### Finding the pressure at which MoTeS (R3m) reaches a target density

Calculations with PBE+D3(BJ) in VASP are used to locate the pressure at which MoTeS (R3m) has a density of 7.446 g/cm³, within 0.020 g/cm³. Calculations are available only at 0, 1, 2 and 4 GPa.

The first run, at 0 GPa, gives 7.026 g/cm³. So far the value is too low. It is known that pressure raises the density. The next run accordingly used 1 GPa and obtained 7.150 g/cm³. A straight line through the previous two results crosses the target at about 3.4 GPa. Taking the nearest available setting, 4 GPa, yields 7.448 g/cm³. This lies within the tolerance, and the search ends after three runs.